For AlBAs2 (R3m), the aim is to locate the pressure at which the volume per atom equals 17.26 Å³ within 0.10 Å³. The runs below were done with PBE+D3(BJ) in Quantum ESPRESSO. For this question the available runs cover 0, 5, 10, 15 and 20 GPa only.

Starting at 0 GPa, the calculation gives 18.16 Å³.

Given that pressure lowers the volume per atom, a result that is too high calls for a move toward 5 GPa. The run there gives 17.24 Å³.

This result lies within the tolerance, and the search ends.

An interpolation between the runs places the exact value of 17.26 Å³ at roughly 4.89 GPa.